Target: an elastic constant C44 of 56 GPa, within 2 GPa, from a pool of 14 crystals of space group P3m1 that contain silver. Each run covers one candidate, using PET-OMat-S in UPET.

For each candidate, the mean nearest-neighbour distance from earlier calculations is as follows.

| candidate | mean nearest-neighbour distance (Å) |
|---|---|
| Al2Cu3Ag | 2.6015 |
| InAgAu4Sn6 | 2.8666 |
| In2Cu3Ag | 2.6520 |
| Ga2Cu3Ag | 2.6185 |
| InAgAu2Sb | 2.8434 |
| AlCo5Ag6 | 2.6369 |
| Al3CoAg | 2.4966 |
| AgAu3Pd | 2.7180 |
| AgAuPdSn | 2.7597 |
| Cu3AgPt2 | 2.6222 |
| CoCu2Ag | 2.5637 |
| Co5Ni4Ag | 2.4644 |
| CuAgPt | 2.6668 |
| InCoAgPd | 2.7118 |

Among crystals of space group P3m1 that contain silver, a larger mean nearest-neighbour distance has mostly gone with a lower elastic constant C44 in earlier results, and the search uses this as a guide. A first run on InAgAu2Sb yields 18 GPa. Below target, so we choose a smaller mean nearest-neighbour distance. Al2Cu3Ag (2.6015 Å) gives 15 GPa. The result of Al2Cu3Ag moved away from the target, against the rule of thumb, so mean nearest-neighbour distance is not all that counts. The search continues. Since the result falls short, the next pick has a smaller mean nearest-neighbour distance: Co5Ni4Ag at 2.4644 Å, yielding 55 GPa. Here the search ends, since this is the crystal that was looked for.